Band gap across crystals that contain lanthanum and the search for a target value

The task is to pick out, from 11 crystals that contain lanthanum, a crystal whose band gap is 4.228 eV within 0.200 eV. Each candidate is calculated in turn with LDA, using Quantum ESPRESSO. These values were computed on structures that had already been relaxed with PBE.

The mean atomic mass of each candidate is already known and is listed below.

\begin{tabular}{lr}
\hline
candidate & mean atomic mass (u) \\
\hline
LaVO3 (Pnma) & 47.57 \\
LaAsO3 (P2\_1/m) & 52.37 \\
LaYO3 (P3m1) & 55.16 \\
LaInPdO4 (I4mm) & 60.59 \\
LaYGa2O6 (P4/mmm) & 46.33 \\
LaCuAg (P-6m2) & 103.44 \\
LaY2ScO6 (R3) & 45.77 \\
La2AlGaO6 (R-3) & 47.05 \\
LiLaSO (P4/nmm) & 48.48 \\
LaNiAg (P-6m2) & 101.82 \\
LaAgSO (P4/nmm) & 73.71 \\
\hline
\end{tabular}

The choice was guided by earlier results for crystals that contain lanthanum, where those with a higher mean atomic mass mostly had a smaller band gap.

First came LaYGa2O6. Its band gap came out at 2.945 eV.

The result lies below the target. The next candidate was LaY2ScO6, with a lower mean atomic mass of 45.77 u, and it gave 4.093 eV.

Since that is close enough to 4.228 eV, this crystal is the one the search was meant to find, and the search ends after two runs.